The task was to find the pressure that brought the density of MgAu (CsCl type) to 11.184 g/cm³, within 0.070 g/cm³. Each run was an r2SCAN+D3(BJ) calculation done in GPAW 26.7.0. We could only run calculations at 0, 5, 10 and 15 GPa, so we limited the search to these settings.

Our first run was at 0 GPa. It gave 10.694 g/cm³. We were too low at this stage. Since pressure raises the density, we moved to 10 GPa, on the side that should correct this. That run gave 11.623 g/cm³. The last two runs defined a straight line, which met the target at about 5.3 GPa. We chose 5 GPa as the nearest setting, and it gave 11.193 g/cm³. The value lay within the tolerance, and the search was complete after three runs.